# Setting the density of HgCdTe2 (P3m1) by variation of biaxial strain in the (0001) plane

This entry records a search for the biaxial strain in the (0001) plane at which HgCdTe2 (P3m1) has a density of 6.858 g/cm³, to within 0.006 g/cm³. All runs use LDA in CP2K. No settings other than 0, +0.5, +1 and +1.5 % could be computed in this series.

Starting at 0 %, the calculation yielded 6.984 g/cm³. Since the value so far is too high and stretching a crystal usually lowers its density, the search continued with +0.5 %. This run gave 6.942 g/cm³. According to a linear estimate based on the last two runs, the target lies at about +1.50 %. The nearest possible setting is +1.5 %, and it gave 6.860 g/cm³. The target is thus met within the tolerance, and the search concludes.